**Picking out one of the crystals with the wurtzite structure by its band gap**

Goal: find a crystal among 14 crystals with the wurtzite structure with a band gap of 1.362 eV ± 0.100 eV. Each candidate gets its own PBE run in ABINIT. Before these calculations, the structures had been relaxed with PBEsol. Each candidate's mean atomic mass is already available. The list:

| candidate | mean atomic mass (u) |
|---|---|
| CdTe | 120.00 |
| ZnS | 48.72 |
| HgTe | 164.09 |
| HfN | 96.25 |
| CdSe | 95.69 |
| HgS | 116.33 |
| MgSe | 51.64 |
| InAs | 94.87 |
| CdO | 64.20 |
| ZnTe | 96.49 |
| MgS | 28.18 |
| PtSi | 111.58 |
| MgO | 20.15 |
| CdS | 72.23 |

Past results on crystals with the wurtzite structure point one way. A higher mean atomic mass usually comes with a smaller band gap, and that helps decide what to try. CdTe goes first and comes out at 0.796 eV. Too low. Going to a lower mean atomic mass, I picked ZnTe (96.49 u), which gives 1.365 eV. That matches the target of 1.362 eV, and the search is done after two runs.